### Screening of crystals of space group P4/nmm for a target density

Target: a density of 7.93 g/cm³ within 0.20 g/cm³, among 12 crystals of space group P4/nmm. Each candidate was calculated individually with PBE+D3(BJ) using Quantum ESPRESSO 7.5.

For all candidates, the mean atomic mass is already known and is given in the following table.

\begin{tabular}{lr}
\hline
candidate & mean atomic mass (u) \\
\hline
BiIO & 117.29 \\
SnO & 67.35 \\
NaHO & 13.33 \\
Bi2S2O & 99.62 \\
SrIBr & 98.14 \\
Sb2Se & 107.50 \\
CdSnO2 & 65.78 \\
InAs & 94.87 \\
Sb2Se2O & 83.49 \\
InBi & 161.90 \\
SrCaF4 & 33.95 \\
CaSnF4 & 39.13 \\
\hline
\end{tabular}

The choice of candidates relied on earlier results for crystals of space group P4/nmm, in which the density is mostly higher where the mean atomic mass is higher.

The calculation for Sb2Se, taken first, yields 7.01 g/cm³. This is below the target, so a crystal with a higher mean atomic mass was chosen next: BiIO, whose mean atomic mass is 117.29 u. It gives 7.98 g/cm³. With this result within the tolerance, the search is complete. It required two runs.